This section asks which biaxial strain in the (010) plane gives Si3Ge2SnC2 (Pm) a mean nearest-neighbour distance of 2.0696 Å, within 0.0010 Å, and answers it with GFN1-xTB calculations in tblite. Calculations can be done at -1.6, -0.8, 0, +0.8 and +1.6 % and at no other setting.

Starting at 0 %, the result is 2.0572 Å. It is known that stretching a crystal usually moves its atoms apart. With the current value too low, the search continues at +1.6 %, which yields 2.0690 Å. The result lies close enough to 2.0696 Å, so the search stops after two runs.